The aim was to identify the pressure at which Sn3Pb5Se8 (P2/m) has a lattice parameter b of 6.104 Å, within 0.010 Å. To this end, PET-OMat-S calculations were carried out with UPET. The search is limited to the values 0, 1.5, 3 and 6 GPa, at which calculations can be performed.

The search was started at 0 GPa, where 6.160 Å was found. The value obtained so far was too high. Since pressure usually shortens the lattice parameters, the search moved to 1.5 GPa, which gave 6.098 Å. With this value, the target is reproduced within the tolerance, and the search was terminated.